### Finding a target Sommerfeld coefficient among crystals that contain vanadium

This part of the data set asks which of 11 crystals that contain vanadium has a Sommerfeld coefficient of 1.42 mJ/(K²·mol of atoms), within 0.20 mJ/(K²·mol of atoms). The Sommerfeld coefficient is calculated for one candidate at a time with PBEsol+DMFT in w2dynamics. All crystal structures in this set come from an earlier relaxation with PBEsol. The DMFT results are for the paramagnetic state at 600 K. Previous calculations provide the quasiparticle mass enhancement of each candidate. They are summarised in the table below.

| candidate | structure | mass enhancement |
|---|---|---|
| TaNbVN3 | Amm2 | 1.158 |
| VPd3 | I4/mmm | 1.714 |
| VPt2 | Immm | 1.262 |
| VSiO2 | R-3m | 1.840 |
| TiTaVC3 | Imm2 | 1.146 |
| HfV3C4 | Pm-3m | 1.188 |
| VCo2 | Immm | 1.568 |
| VWO4 | Pmn2_1 | 2.777 |
| VO2 | rutile | 1.954 |
| VAl3 | I4/mmm | 1.254 |
| V4Fe7RhSi4 | P-43m | 1.833 |

Earlier results for crystals that contain vanadium show that those with a larger quasiparticle mass enhancement mostly have a larger Sommerfeld coefficient. This guides the choice of candidates.

For the first candidate, VCo2, the calculation gives 5.70 mJ/(K²·mol of atoms). The last result is too high, so a crystal with a smaller quasiparticle mass enhancement is next: TiTaVC3, whose quasiparticle mass enhancement is 1.146. It gives 0.99 mJ/(K²·mol of atoms). Drawing a straight line through the last two points gives a quasiparticle mass enhancement of roughly 1.185 for the target, and the nearest remaining candidate, HfV3C4 (1.188), yields 1.46 mJ/(K²·mol of atoms). This crystal fits the search, and no further candidates are needed.